### Search for the biaxial strain in the (0001) plane that gives FeCoNi2 (R-3m) a target density

At which biaxial strain in the (0001) plane does FeCoNi2 (R-3m) have a density of 9.252 g/cm³? A deviation of up to 0.010 g/cm³ is accepted. The search uses PBEsol calculations run in Quantum ESPRESSO. Runs are possible only at the following settings: -1.5, -1, -0.5 and 0 %.

A first run at −0.5 % gives 9.177 g/cm³. The current value is too low. It is known that stretching a crystal usually lowers its density. The next setting is chosen on that basis. The run uses −1.5 %. It gives 9.317 g/cm³. The last two results define a straight line. It meets the target near −1.04 %. The next run is at −1 %, the nearest available setting, and gives 9.246 g/cm³. The target of 9.252 g/cm³ is met within the tolerance. The search stops here.